### Strain along [010] under uniaxial stress needed for a given transverse strain in Fe2CoNi4Pd (C2/m)

At what strain along [010] under uniaxial stress does the transverse strain of Fe2CoNi4Pd (C2/m) come to 0.61 %, within a tolerance of 0.06 %? Calculations with PBE in VASP 6.6.1 are used to find out. For this question the available runs cover -1.5, -0.75, +0.75 and +1.5 % only.

The search begins at -0.75 %, where the result is 0.29 %.

So far the result is too low. It is known that a crystal that is stretched in one direction usually shrinks across it, so -1.5 % is the natural next step, and it gives 0.59 %. The value is close enough to the target of 0.61 %, which ends the search after two runs.